Screening crystals of three elements for a wanted formation energy

This search goes through 11 crystals of three elements to find one with a formation energy of -0.61 eV/atom, within 0.09 eV/atom. The formation energy is calculated for one candidate at a time, using LDA in VASP.

Here is the volume per atom of each candidate, taken from earlier calculations.

| candidate | structure | volume per atom (Å³) |
|---|---|---|
| GaIn3Te4 | I-42m | 28.5 |
| LaLu3N4 | Pm-3m | 14.0 |
| Lu3YO6 | Pm | 12.1 |
| Zn3TeC | Pmmm | 16.7 |
| Ti3VSi8 | Amm2 | 13.4 |
| NaSbP2 | Fd-3m | 45.1 |
| MgHfP2 | R-3m | 17.8 |
| BeCd2Se3 | Cc | 23.0 |
| Ti3NbC4 | R-3m | 10.0 |
| ZrInIr4 | F-43m | 16.4 |
| Ga5As4P | I-4 | 21.6 |

To choose among the candidates, we lean on earlier results for crystals of three elements. In those, a larger volume per atom mostly came with a higher formation energy.

We start with NaSbP2, which gives 0.96 eV/atom.

The result is above the target, so we move to a smaller volume per atom and try BeCd2Se3, at 23.0 Å³. It gives -0.61 eV/atom.

This one is close enough to -0.61 eV/atom: BeCd2Se3 gives -0.61 eV/atom. That makes two runs altogether.